Search among crystals of space group Pmmm that contain oxygen for a given density

Target: a density of 7.072 g/cm³ within 0.300 g/cm³. Candidates: 12 crystals of space group Pmmm that contain oxygen. Calculations: PBE, VASP, one at a time. Known in advance, the mean atomic mass of every candidate:

| candidate | mean atomic mass (u) |
|---|---|
| Ta2O5 | 63 |
| KFeO2 | 32 |
| TiHO | 22 |
| MgCd3O4 | 53 |
| MnO | 35 |
| Ho2O | 115 |
| SnBiO2 | 90 |
| Mg2BeSeO2 | 28 |
| SrHfO | 94 |
| Sn2Bi3O3 | 114 |
| Si4O | 26 |
| TaNbO | 97 |

For crystals of space group Pmmm that contain oxygen, earlier results indicate that mean atomic mass and density mostly rise together: a higher mean atomic mass usually means a higher density. The next candidate is picked on this basis.

Run 1, KFeO2: 3.219 g/cm³. Since the last result is too low, the next candidate has a higher mean atomic mass: SnBiO2, at 90 u, giving 7.929 g/cm³. Since the last result is too high, the next candidate has a lower mean atomic mass: Ta2O5, at 63 u, giving 7.953 g/cm³. Against the rule of thumb, Ta2O5 moved the result away from the target. Mean atomic mass alone does not decide, and the search goes on. Since the last result is too high, the next candidate has a lower mean atomic mass: MgCd3O4, at 53 u, giving 6.917 g/cm³. The target is 7.072 g/cm³, and this crystal meets it. Total: four runs.